Calculations with MACE-MPA-0 in MACE are used to search 11 crystals of space group Cmc2_1 for a longitudinal speed of sound of 8.61 km/s, within 0.20 km/s. One candidate is calculated at a time. For each candidate, the volume per atom is already known from previous calculations and is listed below.

| candidate | volume per atom (Å³) |
|---|---|
| B3PN2 | 8.2 |
| Al3AsN2 | 13.7 |
| Ga4CO4 | 14.1 |
| LaTaTe4 | 32.3 |
| Mg2CdSe2S | 26.8 |
| Ba2CaAs2 | 36.7 |
| Sc2SiO5 | 11.7 |
| MgZnCdTeSe2 | 29.0 |
| AlIn2N3 | 14.0 |
| ZrTi3Si4 | 15.6 |
| RbKTe3 | 42.7 |

For crystals of space group Cmc2_1, earlier results indicate that the longitudinal speed of sound is mostly lower where the volume per atom is larger. This trend is used to select the next candidate.

Starting with RbKTe3, the calculation yields a longitudinal speed of sound of 2.27 km/s. With the result too low, a candidate with a smaller volume per atom is selected, namely Ga4CO4 at 14.1 Å³. It yields 5.30 km/s. Since the result falls short of the target, the next candidate should have a smaller volume per atom. This is B3PN2 (8.2 Å³), which gives 10.50 km/s. A straight line through the last two results puts the target at a volume per atom of about 10.3 Å³. Of the remaining candidates, Sc2SiO5 comes nearest (11.7 Å³), and it gives 8.64 km/s. The crystal sought has thus been found after four runs.